Here is how I found the share of P replaced by As at which InP (wurtzite) has a volume per atom of 28.067 Å³, to within 0.200 Å³. All runs were done with PET-OMat-S in UPET. I should add that I can only run the calculations at 0, 25, 50, 75 and 100 % and at nothing in between.

My starting point was 75 %, and the result there was 28.851 Å³.

Since the result was too high and one point alone gives no direction, I added a run at 50 %, which came out at 28.028 Å³.

Since this lies within the tolerance, the search was complete after two runs.

Exactly 28.067 Å³ would lie at about 51.2 %, going by an interpolation between the runs.